# Finding the biaxial strain in the (001) plane at which Si2GeN4 (Imma) reaches a target mean nearest-neighbour distance

For Si2GeN4 (Imma), where does the mean nearest-neighbour distance hit 1.838 Å, to within 0.001 Å, as we vary the biaxial strain in the (001) plane? We find out with PBE in VASP. What we have to work with is a fixed set of settings, namely -0.8, 0, +0.8 and +1.6 %.

We start at +1.6 %, which gives 1.846 Å. The value so far is too high, and since stretching a crystal usually moves its atoms apart, the next setting to try is +0.8 %, which gives 1.843 Å. Drawing a straight line through the last two points puts the target near -0.53 %, so we go to -0.8 %, the closest available setting, and get 1.832 Å. A straight line through the last two runs reaches the target at about +0.07 %. The nearest setting we can use is 0 %, and it gives 1.838 Å. That result is within the tolerance, and the search ends.